The aim is to find the share of Sc replaced by Al that gives Sc2O3 (R-3c) a band gap of 6.09 eV, to within 0.09 eV. Runs with PBEsol in the unnamed code settle the question. Runs are available only at the following settings: 0, 25, 50, 75 and 100 %.

Starting at 0 %, the calculation gives 4.21 eV. A first run at the edge of the range gave too low a value. There is nothing further out to try, so the search moves inward to 25 %, which yields 4.39 eV.

The direction was right, but the step was too small. At 75 %, further along, the result is 5.17 eV. The last step went the right way but not far enough, so the next run goes further, to 100 %. It gives 6.03 eV. That is within the tolerance of the target, so the search ends after four runs in total.